# Share of Ti replaced by Ta as a handle on the density of BaTiO3 (cubic perovskite)

At which share of Ti replaced by Ta does the density of BaTiO3 (cubic perovskite) reach 8.9 g/cm³, to within 0.1 g/cm³? We answer this with HSE06 calculations in the unnamed plane-wave code. We can run the calculations at 0, 33.3, 66.7 and 100 %, and at no other settings.

Starting at 0 %, we get 6.2 g/cm³. Starting from an extreme setting gave a value that is too low. That leaves settings on one side only, and the next run, with 66.7 %, gives 8.0 g/cm³. The last step went the right way but not far enough, so we go further, to 100 %. It gives 8.9 g/cm³. This meets the target of 8.9 g/cm³ within the tolerance, so no further runs are needed. In total the search took three runs.